At which biaxial strain in the (010) plane does the volume per atom of Sc3InO6 (Cm) come to 12.484 Å³, within 0.030 Å³? We determine this with PBEsol in SIESTA 5.4.2. Only the settings 0, +1.2, +2.4 and +3.6 % are open to calculation.

We start at 0 % and obtain 12.287 Å³.

The value so far is too low. Since stretching a crystal usually gives it more volume, the next run moves to +1.2 %, which gives 12.494 Å³.

This is close enough to the target of 12.484 Å³, which ends the search after two runs.

For exactly 12.484 Å³, interpolation between the runs suggests about +1.14 %.